This section searches 14 crystals of space group P3m1 that contain carbon for one with a minimum direct gap of 0.780 eV. A deviation of 0.100 eV is allowed. Each candidate is calculated separately with r2SCAN in GPAW.

For each candidate, the volume per atom is already known from earlier work. The table shows these values.

```
candidate  volume per atom (Å³)
HfSi2C3                  12.221
Si7SnC8                  11.049
TiSi2C3                  11.289
ZrSi5C6                  11.306
SiC5                      7.248
TiSi5C6                  10.833
GeC                      11.950
HfSi5C6                  11.272
Ge2SnC3                  13.637
Zr2HfSiC4                14.752
GeC5                      7.723
Si4SnC5                  11.449
TiAlCN                   11.063
ZrSi2C3                  12.306
```

Among crystals of space group P3m1 that contain carbon, a larger volume per atom mostly goes with a smaller minimum direct gap. This is known from earlier results. It helps us choose the next candidate.

1. I started with TiSi5C6. The calculation gives 1.743 eV.
2. This result is too high. So the next candidate should have a larger volume per atom. I chose ZrSi2C3, with a volume per atom of 12.306 Å³. It gives 0.362 eV.
3. I drew a straight line through the last two results. It meets the target at a volume per atom of roughly 11.860 Å³. GeC is nearest to this, with 11.950 Å³, and gives 3.533 eV.
4. This is too high. The next choice is HfSi2C3, which has a larger volume per atom of 12.221 Å³. Its result is 0.838 eV.

The result lies within the tolerance. This crystal is the answer, found after four runs.